# Biaxial strain in the (0001) plane required for a given density of Al2SeS (P3m1)

For Al2SeS (P3m1), the biaxial strain in the (0001) plane was sought at which the density equals 3.02 g/cm³ to within 0.01 g/cm³, using GPAW with PBE+D3(BJ). Calculations are available only at -0.8, 0, +0.8 and +1.6 %.

An initial calculation at 0 % resulted in 2.99 g/cm³.

Because stretching a crystal usually lowers its density, a result that is too low indicates on which side the next setting lies. -0.8 % was therefore run, giving 3.03 g/cm³.

The required value of 3.02 g/cm³ is reproduced within the tolerance. No further settings were tried.

An exact value of 3.02 g/cm³ would be expected at approximately -0.600 %, by interpolation between the runs.